At which share of N replaced by O does the lattice parameter c of GaInN2 (P3m1) come to 5.528 Å, within 0.009 Å? We answer this with calculations using PBEsol in VASP. The settings available for the runs were 0, 5.56, 12.5 and 25 %, and no others.

Starting with 25 %, we get 5.683 Å. Because the starting setting was already at the edge of the range, a result that is too high leaves the search with only one direction to move in. Trying 12.5 % next gives 5.578 Å. A straight line through the last two runs reaches the target at about 6.5 %. The nearest available setting is 5.56 %, which gives 5.528 Å. With this result inside the tolerance, we can stop the search.